Which of 11 crystals of three elements has a minimum direct gap of 2.8 eV, within 0.2 eV? The minimum direct gap is calculated with HSE06+D3 in VASP for one candidate at a time.

Earlier calculations give the mean nearest-neighbour distance of each candidate, listed in the following table.

| candidate | structure | mean nearest-neighbour distance (Å) |
|---|---|---|
| Sc2Te2S | R-3m | 2.781 |
| H12C11S | P-1 | 1.166 |
| AuCN | P6mm | 1.414 |
| AgCN | P6mm | 1.441 |
| CuCN | P6mm | 1.378 |
| NbInF8 | Amm2 | 1.967 |
| InBi3S6 | R3m | 2.706 |
| Mo2SeS3 | Pm | 2.401 |
| Te6H2C7 | P-1 | 1.571 |
| SeCO | R3m | 1.340 |
| In2TeSe | P-6m2 | 2.736 |

For crystals of three elements, earlier results indicate that the mean nearest-neighbour distance and the minimum direct gap mostly move in opposite directions: a larger mean nearest-neighbour distance tends to accompany a smaller value of minimum direct gap. The choice of candidates follows this. For H12C11S, the first candidate, the calculation gives 3.5 eV. Too high a value calls for a larger mean nearest-neighbour distance, so AuCN (1.414 Å) follows. It gives 2.9 eV. This crystal fulfils the condition, which concludes the search.